Target: a lattice parameter a of 3.8033 Å for AuSbSeS (Amm2), within 0.0010 Å, to be reached by adjusting the pressure. Runs use PBEsol in VASP. We can run at 0, 0.5, 1 and 2 GPa, nothing in between.

A first calculation at 0 GPa yields 3.8135 Å.

Current result too high, and pressure usually shortens the lattice parameters, so the search moves to 1 GPa. Result: 3.8011 Å.

The results at 0 GPa and 1 GPa bracket the target. A run at 0.5 GPa, in between, gives 3.8071 Å.

Search ends without a match. 3.8033 Å lies between the results of the neighbours 0.5 GPa and 1 GPa, yet both miss the tolerance. 1 GPa comes closest at 3.8011 Å, and linear interpolation puts the target near 0.82 GPa.